Screening crystals that contain strontium by elastic constant C33

There are 10 crystals that contain strontium to choose from. We want one with an elastic constant C33 of 283.9 GPa, give or take 9.0 GPa. We calculate one candidate at a time with MACE-MPA-0 in MACE.

The table below lists the formation energy of each candidate. These values come from earlier calculations.

```
candidate   structure  formation energy (eV/atom)
SrNbRu2Si2       P4mm                       -0.36
Sr3Ti2NbO9     P4/mmm                       -3.18
Sr4LiMg          I422                       -0.01
Sr3HfTi2O9      P-3m1                       -3.37
SrTi3O6        P4/mmm                       -2.83
Sr4As2O        I4/mmm                       -1.65
Sr3TiNb2O9      P-3m1                       -3.05
Sr2RuGeO6        I4/m                       -2.10
SrTaNiAs2       I-4m2                       -0.65
SrSi2          I4/mmm                        0.07
```

Among crystals that contain strontium, a higher formation energy mostly goes with a lower elastic constant C33. This is known from earlier results. It guided my choice.

Our first candidate is Sr4As2O, with a calculated elastic constant C33 of 81.7 GPa. The value is too low, so the next crystal needs a lower formation energy. We try Sr3HfTi2O9 (-3.37 eV/atom) and get 281.7 GPa. Sr3HfTi2O9 meets the target of 283.9 GPa with 281.7 GPa. This took two runs.